We wish to determine the biaxial strain in the (110) plane for which Sr2ZrTiO6 (I4/m) has a volume per atom of 13.30 Å³, allowing a tolerance of 0.05 Å³. Each trial is a calculation with PBEsol, carried out in VASP 6.6.1. Calculations are available only at the following settings: -3, -1.5, 0, +1.5 and +3 %.

The calculation at 0 %, our starting point, gives 12.76 Å³.

We know from physics that stretching a crystal usually gives it more volume. With the present value too low, the appropriate next setting is +3 %, and the calculation there gives 13.32 Å³.

The result is within the tolerance, so the target of 13.30 Å³ is met and no further runs are needed.

If the value is taken to vary linearly between the runs, the target of 13.30 Å³ itself corresponds to about +2.89 %.